## Target transverse speed of sound within crystals that contain tungsten

The target is a transverse speed of sound of 2.904 km/s, within 0.060 km/s. The candidates are 10 crystals that contain tungsten. One candidate at a time is calculated with PET-OMat-S+D3(BJ) in UPET. Earlier calculations give the mean nearest-neighbour distance of each candidate. The table lists these values.

```
candidate  structure  mean nearest-neighbour distance (Å)
WMoSi4            P2                                2.538
WMo2Si6         C222                                2.535
WSnO5             C2                                1.927
Li2WSnO6          R3                                1.951
TiWBi2O8          C2                                1.963
V2WMoO10         P-4                                1.747
TiWO5             C2                                1.877
BeWO4          F-43m                                1.649
GaCuW2O8          P2                                1.918
Li2TiWO6          R3                                1.900
```

Among crystals that contain tungsten, a larger mean nearest-neighbour distance mostly goes with a higher transverse speed of sound. This rule comes from earlier results. It is used to pick the next candidate. The first candidate is Li2WSnO6. Its transverse speed of sound comes out as 3.604 km/s. This is above the target. The next candidate should have a smaller mean nearest-neighbour distance. The choice is BeWO4 (1.649 Å), which gives 2.883 km/s. This crystal is the one that was looked for.